## What biaxial strain in its plane brings the band gap of GaInSe2 (single layer) to a target value

Here the goal is a band gap of 1.490 eV for GaInSe2 (single layer), within 0.020 eV, and the setting to vary is biaxial strain in its plane. All runs use PBEsol in VASP. Runs were only possible at 0, +1, +2 and +3 %, so the answer is limited to those points.

The first run, at 0 %, gives 1.661 eV. With the first run at the end of the range already too high, the search could only move one way. Running +2 % gave 1.341 eV. Linearly, the last two runs point to about +1.1 %. I used +1 %, the nearest setting, and got 1.501 eV. That matches 1.490 eV within tolerance, so the search is done.